This section shows how to search a set of 16 crystals of space group I4/mmm for a maximum zone-centre phonon frequency without LO shift of 410.56 cm⁻¹, within 20.00 cm⁻¹. The maximum zone-centre phonon frequency without LO shift of each candidate is calculated in turn with PBEsol in VASP 6.6.1.

The table below lists the volume per atom of each candidate, as known from earlier calculations.

```
candidate  volume per atom (Å³)
Al4CuW                     17.5
Mg6HgO7                    10.4
Nb2VCN2                    10.1
Sc2InN3                    11.7
PdPt3                      14.9
Hf2NbC3                    11.8
Na2HgS2                    25.6
LaNi2P2                    14.9
Zr3CN2                     12.1
LaCo2Si2                   15.6
NaZn2Ge2                   18.7
HfF2                       12.0
K2ZnF4                     15.4
AlCo2Pt                    12.3
TiV2N3                      8.8
Li2GeN2                    14.3
```

Among crystals of space group I4/mmm, a larger volume per atom has mostly gone together with a lower maximum zone-centre phonon frequency without LO shift in earlier results. This helps us decide which candidate to try next.

The first candidate is Hf2NbC3, with a calculated maximum zone-centre phonon frequency without LO shift of 656.86 cm⁻¹.

The result lies above the target. We therefore turn to Al4CuW, which has a larger volume per atom of 17.5 Å³, and obtain 413.72 cm⁻¹.

This crystal meets the target within the tolerance, which concludes the search.